Target: a uniaxial stress of −7.173 GPa for TiAlMo6 (Pm-3), within 0.700 GPa. The setting to vary is the strain along [111] under uniaxial stress. All runs use PET-OMat-S in UPET 0.3.1. Settings are fixed in advance. They are -3, -1.5, +1.5 and +3 %, and runs are possible at these only.

The opening run uses +3 %. It yields 6.637 GPa. The value so far is too high. It is known that more stretching needs more tensile stress. The next setting is therefore −1.5 %. It gives −3.526 GPa. A linear estimate from the last two runs points to about −3.1 %. The closest setting that can be used is −3 %. The result there is −7.035 GPa. This lies within the tolerance. The search took three runs.